This section searches for the biaxial strain in the (001) plane at which Hf2Ti3NbC6 (C2/m) has a volume per atom of 10.79 Å³, within 0.03 Å³. The runs use MACE-MPA-0 in MACE 0.3.16. At present, the runs are limited to -3.6, -2.4, -1.2 and 0 %.

The first run, at -3.6 %, gives 10.61 Å³. So far the result is too low, and stretching a crystal usually gives it more volume. This points to -1.2 % as the next setting. It gives 11.02 Å³. Drawing a straight line through the last two results puts the target near -2.5 %. The closest setting on offer, -2.4 %, gives 10.81 Å³. Since this lies within the tolerance of the target, no further runs are needed.

Below is a record of each run described so far, listed in the order in which it was carried out.

```
strain (%)  volume per atom (Å³)
-3.6                       10.61
-1.2                       11.02
-2.4                       10.81
```